The aim is to find the biaxial strain in the (001) plane at which Si2GeN4 (Pm) has an in-plane stress of -9.03 GPa, to within 0.80 GPa. Calculations were carried out with PET-OMat-S in UPET. Only the following settings can be computed: -2, -1, +1 and +2 %.

The first run, at +1 %, gives 3.99 GPa. The result up to this point is too high. Given that more stretching needs more tensile stress, the setting -2 % is taken next, and it gives -8.69 GPa. The tolerance is satisfied with this run, which concludes the search after two runs.